We look among 11 crystals that contain aluminium for a band gap of 3.594 eV, within 0.200 eV. The band gap is computed for a single candidate at a time, using LAK in VASP.

For each candidate, the mean nearest-neighbour distance comes from earlier calculations. They are listed here.

| candidate | structure | mean nearest-neighbour distance (Å) |
|---|---|---|
| AlSn3N | Pm-3m | 2.588 |
| Al2Pd | antifluorite | 2.578 |
| AlIn2N3 | P3m1 | 2.033 |
| LaLuAl2O6 | R32 | 1.993 |
| TiAl4Ni15 | P4/mmm | 2.521 |
| GaAlN2 | P3m1 | 1.915 |
| AlSb2As3 | I-4m2 | 2.659 |
| LiAlO2 | R-3m | 1.961 |
| VAl | Cmmm | 2.668 |
| AlGaIn2N4 | P3m1 | 2.011 |
| AlAgTe2 | P3m1 | 2.804 |

Among crystals that contain aluminium, a larger mean nearest-neighbour distance mostly goes with a smaller band gap, according to earlier results. The search uses this to pick the next candidate. The first candidate is Al2Pd. Its band gap comes out at 0.000 eV. That is too low. So the next crystal should have a smaller mean nearest-neighbour distance. We pick AlIn2N3, with 2.033 Å. It gives 0.938 eV. That falls short. Next is GaAlN2, whose mean nearest-neighbour distance is smaller at 1.915 Å. The calculation yields 3.649 eV. That is close enough to 3.594 eV. The search among the crystals ends here.